The question is at which share of Zr replaced by Ti the lattice parameter a of ZrC (rock salt) reaches 4.6578 Å, within 0.0200 Å. It is answered by calculations with PET-OMAD-S in UPET. At settings other than 0, 25, 50, 75 and 100 %, no runs could be done.

Starting at 100 %, one obtains 4.2932 Å.

The first run was made at one end of the available range of settings, and its value was too low. Only settings on one side therefore remain, and the next run, at 50 %, gives 4.5026 Å.

Since the result moved toward the target without reaching it, the next run is made further on, at 25 %. It yields 4.5898 Å.

A straight line through the last two runs reaches the target at about 6 %. The nearest available setting is 0 %, which gives 4.6685 Å.

With this value the tolerance is met, and the search is complete.

All runs of this section are collected in the following table in chronological order.

| share replaced (%) | a (Å) |
|---|---|
| 100 | 4.2932 |
| 50 | 4.5026 |
| 25 | 4.5898 |
| 0 | 4.6685 |